# Strain along [001] under uniaxial stress required for a given density of TaFePb2O6 (Pmm2)

At what strain along [001] under uniaxial stress does the density of TaFePb2O6 (Pmm2) equal 9.709 g/cm³ to within 0.009 g/cm³? This is determined by PBEsol calculations in VASP. Only the settings -1, 0, +1 and +2 % can be computed.

At -1 % the calculation yields 9.895 g/cm³. Present result: too high. Relevant relation: stretching a crystal usually lowers its density. Next setting: 0 %. Result at 0 %: 9.844 g/cm³.

A straight line through the last two runs reaches the target at about +2.6 %. The nearest available setting is +2 %, which gives 9.710 g/cm³. The tolerance is met, and no further runs are needed. The search took three runs.